This section determines the share of Nb replaced by Ta at which the lattice parameter c of LiNbO3 (R3c) reaches 13.889 Å, within 0.004 Å. The answer is obtained from r2SCAN calculations in VASP. The available runs are restricted to the settings 0, 25, 50, 75 and 100 %.

The search starts at 50 %, where the result is 13.842 Å. As the value is too low and its dependence on the setting is not yet known, the next run is placed at 75 %. It gives 13.830 Å. The last change went in the wrong direction. The next run is therefore placed on the other side, at 25 %, and gives 13.862 Å. The direction of the last step was correct, but the target was not reached. Continuing to 0 % gives 13.891 Å. This meets the target within the tolerance, and the search is concluded. Interpolation between the runs places exactly 13.889 Å at about 1.7 %.